# Identifying a crystal with the required band gap among crystals that contain indium

From a set of 11 crystals that contain indium, a crystal with a band gap of 0.330 eV is sought, with a tolerance of 0.030 eV. The band gap is computed for one candidate at a time using SCAN in GPAW. The atomic positions and cell parameters were fixed at the result of a preceding relaxation with PBEsol.

Each candidate is listed below together with its mean atomic mass, which is already known.

| candidate | mean atomic mass (u) |
|---|---|
| LiInSe2 (P3m1) | 69.9 |
| InAuSe2 (P3m1) | 117.4 |
| InAlN2 (I-42d) | 42.5 |
| GaIn2P3 (P-3m1) | 65.4 |
| AlIn3As4 (Cm) | 83.9 |
| AlIn2N3 (P3m1) | 49.8 |
| AlGaIn2As4 (P3m1) | 78.3 |
| Ga3InB2P6 (P3m1) | 44.3 |
| InN (rock salt) | 64.4 |
| InAg3 (Cu3Au type) | 109.6 |
| GaInN2 (P-4m2) | 53.1 |

Earlier results for crystals that contain indium show that those with a higher mean atomic mass mostly have a smaller band gap. This relation is used to guide the choice of candidates. Starting with Ga3InB2P6, the result obtained is 0.444 eV. Being above the target, this result points to a crystal with a higher mean atomic mass. AlIn2N3, whose mean atomic mass is 49.8 u, gives 0.630 eV. The outcome for AlIn2N3 runs against the rule of thumb, as it moves away from the target. The mean atomic mass is therefore not a complete guide, and further candidates are considered. Since the result exceeds the target, the next candidate should have a higher mean atomic mass. InN, at 64.4 u, is selected and yields 0.348 eV. With this result the search is complete after three runs. The crystal matches 0.330 eV within the tolerance.